Our aim was to locate the strain along [100] under uniaxial stress at which As2S3 (P-1) has a band gap of 1.44 eV, allowing a deviation of 0.01 eV, and we did this through a series of LDA calculations in GPAW. Before these calculations, the crystal structures had been relaxed with PBE+D3(BJ). Only the settings -2.25, -1.5, -0.75 and 0 % were available for runs, and no values between them have been computed.

The search opened with a run at 0 %, which gave 1.39 eV. Since the first result was too low and had come from a setting at the edge of the range, every remaining candidate lay on a single side of it. The search moved to -0.75 %, and this run gave 1.41 eV. That step was in the right direction but fell short, and going on to -1.5 % gave 1.45 eV. The result matches the target of 1.44 eV within the tolerance, and with three runs made the search was finished. By interpolation between the runs, exactly 1.44 eV corresponds to a setting of about -1.312 %.